## Search for the biaxial strain in the (001) plane at which Rb2NiF6 (Fm-3m) reaches a set volume per atom

I want to find the biaxial strain in the (001) plane at which Rb2NiF6 (Fm-3m) has a volume per atom of 16.83 Å³, within 0.02 Å³. For this, I run PET-OMat-S+D3(BJ) calculations in UPET. I can run the calculations only at the following settings: 0, +1, +2 and +3 %.

At +3 %, the first calculation yields 17.31 Å³. So far the value is too high. It is known that stretching a crystal usually gives it more volume. I therefore choose +2 % as the next setting and obtain 17.15 Å³. Drawing a straight line through the last two runs puts the target at roughly 0.0 %. I take 0 %, the nearest available, and get 16.82 Å³. With this the target is met, and I close the search after three runs.

Below, the runs described in this protocol are given in the order in which I made them.

| strain (%) | volume per atom (Å³) |
|---|---|
| 3 | 17.31 |
| 2 | 17.15 |
| 0 | 16.82 |